Which of the crystals of space group P-62m that contain nickel has the wanted volume per atom?

The goal here is to find, among 10 crystals of space group P-62m that contain nickel, a crystal with a volume per atom of 18.7 Å³, within 0.3 Å³. Each candidate is calculated separately with PBE in GPAW 26.7.0.

For every candidate, the mean atomic mass is already known. It is given in the following table.

\begin{tabular}{lr}
\hline
candidate & mean atomic mass (u) \\
\hline
YAlNi & 58.19 \\
CoNiMo2P2 & 61.91 \\
HfAlNi & 88.06 \\
ZrAlNi & 58.97 \\
ZrNiCu & 71.15 \\
Lu3Ga5Ni & 103.58 \\
Ni2P & 49.45 \\
ZrNiP & 60.30 \\
MnNiP & 48.20 \\
ZrNiSn & 89.54 \\
\hline
\end{tabular}

We can narrow the search with a trend seen in earlier results for crystals of space group P-62m that contain nickel: those with a higher mean atomic mass mostly also have a larger volume per atom.

For ZrAlNi, the first candidate, the calculated volume per atom is 16.0 Å³.

That is too low. Moving to a higher mean atomic mass, we take ZrNiCu, whose mean atomic mass is 71.15 u. Its result is 15.1 Å³.

The result for ZrNiCu moved away from the target, against the rule of thumb. So the mean atomic mass is not all that counts. The search goes on. Since the result is below the target, we look for a higher mean atomic mass. ZrNiSn, at 89.54 u, gives 18.1 Å³.

The value lies below the target. We therefore choose a crystal with a higher mean atomic mass, namely Lu3Ga5Ni (103.58 u), which gives 18.5 Å³.

This result meets the tolerance, so this crystal is the one we wanted.